**Tuning the lattice parameter a of Al2GaSbAs2 (I-4m2) by pressure**

At which pressure does the lattice parameter a of Al2GaSbAs2 (I-4m2) reach 4.138 Å, within 0.006 Å? PBE calculations in VASP answer this. The answer is limited to the computed settings, which are 0, 2, 4 and 6 GPa.

First run: 0 GPa, giving 4.179 Å.

The value so far is too high. Since pressure usually shortens the lattice parameters, the next run uses 2 GPa, which gives 4.135 Å.

The result meets the target of 4.138 Å within the tolerance. The search is complete.